We sought the strain along [1-100] under uniaxial stress at which the band gap of ScAl2N3 (P3m1) reaches 3.12 eV within 0.01 eV, using vdW-DF2 calculations in SIESTA. All structures used here were relaxed beforehand with PBEsol. Calculations are available only at the following settings: 0, +1.5, +3 and +4.5 %.

The first run, at 0 %, gives 3.02 eV. The first run used the extreme setting and returned a value that was too low. This left settings on a single side of it, of which +3 % was tried next. The result was 3.12 eV. This lies within the tolerance of the target value, and the search therefore stops here.